Which of the crystals of space group I-42d has the wanted minimum optical phonon frequency

The question is which of 12 crystals of space group I-42d has a minimum optical phonon frequency of 40.6 cm⁻¹, within 5.0 cm⁻¹. We calculate the minimum optical phonon frequency with r2SCAN in VASP, one candidate at a time.

So before starting, here is the volume per atom of each candidate, as found in earlier calculations.

```
candidate  volume per atom (Å³)
Mg2TeSe                    29.7
MgSiAs2                    23.4
BeSnP2                     19.9
GaAlP2                     20.4
Cd2TeSe                    31.9
TlAgSe2                    29.2
MgSiN2                     10.5
SiO2                       15.0
BeSnAs2                    22.3
Si2GeC                     14.9
InCuTe2                    30.3
BeSnSb2                    28.3
```

So for crystals of space group I-42d, the earlier results suggest a rule: when the volume per atom is larger, the minimum optical phonon frequency is mostly lower. We use that to pick candidates.

First we calculate GaAlP2. The result is 118.9 cm⁻¹.

We're over the target, so the next candidate should have a larger volume per atom. BeSnSb2 has 28.3 Å³, and it comes out at 60.4 cm⁻¹.

A straight line through the last two results puts the target at a volume per atom of about 31.0 Å³. Of the crystals left, InCuTe2 comes nearest with 30.3 Å³, and it gives 50.2 cm⁻¹.

Since that's too high, we look for a larger volume per atom. For Cd2TeSe the volume per atom is 31.9 Å³, and the result is 38.3 cm⁻¹.

This result falls within the tolerance, which makes this crystal the one being looked for.